For TiTaCo6 (P4/mmm), the strain along [100] under uniaxial stress giving a uniaxial stress of 1.4 GPa (within 0.3 GPa) is determined by a series of PET-OMat-S runs in UPET. No settings other than -2, -1, +1 and +2 % were considered in the runs.

Starting at +2 %, a value of 3.2 GPa is obtained. So far the value is too high. +1 % is tried next, since more stretching needs more tensile stress. It gives 1.6 GPa. This is within the tolerance, and the search is ended.